The task is to find, among 9 crystals with the wurtzite structure, one with a band gap within 0.2 eV of 2.2 eV. Each candidate requires a separate r2SCAN+rVV10 calculation in VASP. Crystal structures were relaxed beforehand with r2SCAN. Values of mean atomic mass, already known for all candidates, are as follows.

| candidate | mean atomic mass (u) |
|---|---|
| WN | 98.9 |
| SiSn | 73.4 |
| MgTe | 76.0 |
| RhGe | 87.8 |
| BN | 12.4 |
| GaN | 41.9 |
| AlN | 20.5 |
| SiC | 20.0 |
| NbN | 53.5 |

In earlier results for crystals with the wurtzite structure, the band gap mostly falls as the mean atomic mass rises: a higher mean atomic mass goes with a smaller band gap. The candidates are chosen accordingly.

1. The first candidate is SiSn, with a band gap of 0.4 eV.
2. Too low. Next: GaN, with a lower mean atomic mass (41.9 u). Result: 2.3 eV.

This is the crystal sought. The search is complete after two runs.